**A search of crystals that contain tellurium by maximum zone-centre phonon frequency without LO shift**

Among 13 crystals that contain tellurium, one with a maximum zone-centre phonon frequency without LO shift of 293.0 cm⁻¹ is wanted. Results within 5.0 cm⁻¹ count as a match. The maximum zone-centre phonon frequency without LO shift comes from LDA calculations in SIESTA 5.4.2, done for one candidate after another. Each candidate has a known mean atomic mass. These values are given below.

| candidate | mean atomic mass (u) |
|---|---|
| CdPbTeS (R3m) | 119.8 |
| Hg4TeSe2S (P3m1) | 140.0 |
| Mg3Te2Se (P3m1) | 67.8 |
| WTe2 (P6_3/mmc) | 146.3 |
| NaLiTe2 (P6_3/mmc) | 71.3 |
| MgCdTe2 (P3m1) | 98.0 |
| In3AuP2Te2 (P-4m2) | 107.3 |
| BiSbTe2Se (R3m) | 133.0 |
| W2Te3Se (P3m1) | 138.2 |
| MgZnTeSe (Pmm2) | 74.1 |
| Sb2TeSe2 (R3m) | 105.8 |
| BiTe (rock salt) | 168.3 |
| FeCoTe2 (P-4m2) | 92.5 |

Among crystals that contain tellurium, a higher mean atomic mass mostly goes with a lower maximum zone-centre phonon frequency without LO shift. This is known from earlier results. It helps us choose the next candidate.

I started with Sb2TeSe2. The calculation gives 193.9 cm⁻¹. Since the value is too low, the search moves to a lower mean atomic mass. The next candidate is Mg3Te2Se, with 67.8 u. It gives 312.5 cm⁻¹. A straight line through the last two results puts the target at a mean atomic mass of about 74.0 u. Of the remaining candidates, MgZnTeSe comes nearest, with 74.1 u. It gives 294.3 cm⁻¹. The target of 293.0 cm⁻¹ is met within the tolerance. The search over crystals took three runs.